Problem: among 8 crystals that contain aluminium, find one with a Debye temperature within 20.00 K of 441.14 K. Method: SevenNet-l3i5+D3(BJ), in SevenNet 0.13.0, calculating one candidate after another. Before the search, we gather the mean nearest-neighbour distance of each candidate from earlier calculations into a table.

\begin{tabular}{lr}
\hline
candidate & mean nearest-neighbour distance (Å) \\
\hline
YAl2Ga2InN6 (C2) & 1.981 \\
ScAlO3 (R3c) & 1.918 \\
GaAlN2 (P3m1) & 1.909 \\
AlCu2BSe4 (I-4) & 2.199 \\
YAl2InO6 (Imm2) & 1.952 \\
Al3InSbAs3 (Cm) & 2.512 \\
AlGaIn2Sb4 (Cm) & 2.698 \\
Al5GaIn2Sb4As4 (P1) & 2.533 \\
\hline
\end{tabular}

Since earlier results for crystals that contain aluminium show the Debye temperature mostly falling as the mean nearest-neighbour distance rises, we choose candidates with this in mind.

For the first candidate, Al5GaIn2Sb4As4, we obtain a Debye temperature of 192.54 K. Too low. We therefore choose AlCu2BSe4, whose mean nearest-neighbour distance is smaller (2.199 Å), and find 274.62 K. The value falls short, which points to a crystal with a smaller mean nearest-neighbour distance. For YAl2InO6 (mean nearest-neighbour distance 1.952 Å) the calculation yields 628.35 K. Drawing a straight line through the last two points, we expect the target near a mean nearest-neighbour distance of 2.083 Å. The closest remaining candidate is YAl2Ga2InN6, at 1.981 Å, which yields 475.30 K. At this point the search stops without a match. From the results so far and the rule that guided the search, the crystal we want should have a mean nearest-neighbour distance between 1.981 Å and 2.199 Å, yet none of the untried candidates falls in that range. The closest result came from YAl2Ga2InN6, with 475.30 K.